Finding the biaxial strain in the (111) plane at which HfS2 (Fd-3m) reaches a target strain normal to the plane

The aim is to find the biaxial strain in the (111) plane at which HfS2 (Fd-3m) has a strain normal to the plane of 1.0 %, within 0.1 %. Each run is a PET-MAD-S 1.6+D3(BJ) calculation in UPET. The available settings are -2, -1, +1 and +2 %, and runs at any other setting are not possible.

The search begins at +1 %, which gives -0.4 %.

Because a crystal that is stretched in a plane usually gets thinner across it, a value that is too low calls for a move toward -2 %. That run gives 1.0 %. This matches the target within tolerance. Two runs in total.